## Locating a prescribed band gap among crystals of space group Pnnm

Which of 8 crystals of space group Pnnm has a band gap of 0.798 eV, to within 0.030 eV? To answer this, candidates are calculated one after another with rSCAN, using GPAW. The geometries were not relaxed in the present calculations. They had been relaxed earlier with PBEsol.

For all candidates the mean atomic mass is available in advance. The values are as follows.

```
candidate  mean atomic mass (u)
FeS2                       40.0
CuIrGe2                   100.3
PtGe2                     113.4
RuTe2                     118.8
FeSe2                      71.3
FeTe2                     103.7
RuS2                       55.1
RuSe2                      86.3
```

The choice among the candidates draws on earlier results for crystals of space group Pnnm, in which those with a higher mean atomic mass mostly have a smaller band gap.

The search started from RuS2, for which the calculated band gap is 0.850 eV. Because the result is too high, a candidate with a higher mean atomic mass followed, namely FeSe2 with 71.3 u. The calculated value is 0.784 eV. As this agrees with the target of 0.798 eV, the crystal in question is the one sought, found after two runs.